**Searching among films with (110) faces for a given electron affinity**

Which of 14 films with (110) faces has an electron affinity of 4.289 eV, within 0.100 eV? The electron affinity is calculated with HSE06@PBE in GPAW, one candidate at a time. Relaxation of the structures was done separately, with PBEsol. The band gap of the candidates, taken from earlier calculations, is listed below.

| candidate | crystal structure | film | band gap (eV) |
|---|---|---|---|
| AlAs(110) | zinc blende | 14.1 Å | 1.5 |
| NaF(110) | rock salt | 13.1 Å | 7.0 |
| TaBO4(110) | I4_1/amd | 8.8 Å | 5.3 |
| Rb3I2Br(110) | P4/mmm | 12.1 Å | 4.3 |
| GaIn2N3(110) | – | 11 Å, Ga at the surface | 0.9 |
| CaGeN2(110) | I-42d | 7.7 Å | 3.2 |
| BeSe(110) | zinc blende | 7.3 Å | 3.4 |
| Ca3BN3(110) | P4/mmm | 10.0 Å | 1.7 |
| MgCdTe2(110) | I-42d | 4.6 Å | 3.1 |
| TaBiO4(110) | I4_1/amd | 10.5 Å | 4.5 |
| Al7Sb2As5(110) | – | 14 Å, Sb at the surface | 0.9 |
| LiAlF4(110) | P-43m | 11.7 Å | 8.8 |
| LiInSe2(110) | I-42d | 6.3 Å | 2.7 |
| AlAgSe2(110) | I-42d | 8.4 Å | 2.7 |

In earlier results for films with (110) faces, band gap and electron affinity mostly move in opposite directions, a larger band gap coming with lower values of electron affinity. The next candidate is chosen accordingly.

1. Calculated first, Rb3I2Br(110) gives 1.432 eV.
2. The value is too low, so GaIn2N3(110) is tried next for its smaller band gap of 0.9 eV. It gives 5.346 eV.
3. A linear estimate from the last two results points to a band gap of about 1.8 eV. The nearest remaining candidate is Ca3BN3(110), at 1.7 eV, which gives 1.739 eV.
4. Too low. Moving to a smaller band gap, the next candidate is AlAs(110) (1.5 eV), which yields 4.277 eV.

This crystal is the one looked for, found after four runs.